# Minimum direct gap of CdSe (wurtzite) as a function of pressure

The aim is to find the pressure at which the minimum direct gap of CdSe (wurtzite) equals 1.615 eV to within 0.007 eV. Calculations were performed with GLLB-SC in GPAW 26.7.0. Atomic positions and cell parameters were taken from earlier relaxations with PBEsol. Within this data set, the setting takes the values 0, 1, 2 and 3 GPa only.

The initial calculation at 1 GPa yields 1.570 eV. The result lies below the target. A second run at 3 GPa, needed to establish the direction, gives 1.656 eV.

A linear estimate based on the last two runs gives about 2.0 GPa. Of the available settings, 2 GPa is closest. It yields 1.614 eV. This value lies within the tolerance of the target, and the search stops here.